Searching crystals that contain germanium for a target band gap

Using the unnamed code with HSE06, we go through 16 crystals that contain germanium, one at a time, to find a band gap of 1.4 eV within 0.1 eV. We took structures that had already been relaxed with rVV10.

Here are the candidates together with their known mean atomic mass.

| candidate | structure | mean atomic mass (u) |
|---|---|---|
| CuGeO2 | P4/nmm | 42.0 |
| GeSn3O4 | Cm | 61.6 |
| Ge2As2Te5 | P-3m1 | 103.7 |
| Ge2TeSe | P2/m | 88.0 |
| GeSnS2 | Pmn2_1 | 63.9 |
| Ge4TeSeS2 | Pm | 70.2 |
| Ga4GeTe7 | P-3m1 | 103.7 |
| HfTiGe2Te8 | Cm | 116.0 |
| GeSnO2 | Pmn2_1 | 55.8 |
| InGe2SbTe5 | P3m1 | 113.3 |
| GeSb2Te3Se | R3m | 111.1 |
| GeSnSe2 | Pmn2_1 | 87.3 |
| Ge3Sn5Te4 | Cm | 110.2 |
| GeSnTe | P2_1/m | 106.3 |
| Y3GeSbS7 | P3m1 | 57.1 |
| GeBi3SbS7 | P3m1 | 87.1 |

In earlier results for crystals that contain germanium, mean atomic mass and band gap mostly move in opposite directions: a higher mean atomic mass tends to mean a smaller band gap. Our first calculation is for InGe2SbTe5, and it gives a band gap of 0.4 eV. With the result below the target, the next choice is GeBi3SbS7, which has a lower mean atomic mass of 87.1 u. Its result is 1.0 eV. A linear estimate from the last two results points to a mean atomic mass near 69.6 u. Among those left, Ge4TeSeS2 is closest with 70.2 u, and its result is 1.2 eV. Linear estimate from the last two results: a mean atomic mass of about 53.3 u. The nearest remaining candidate is GeSnO2, with 55.8 u, and it gives 2.1 eV. Drawing a straight line through the two latest results suggests a mean atomic mass of about 67.0 u. The closest remaining candidate is GeSnS2 (63.9 u), which gives 1.4 eV. This is close enough, so the search ends with this crystal after five runs.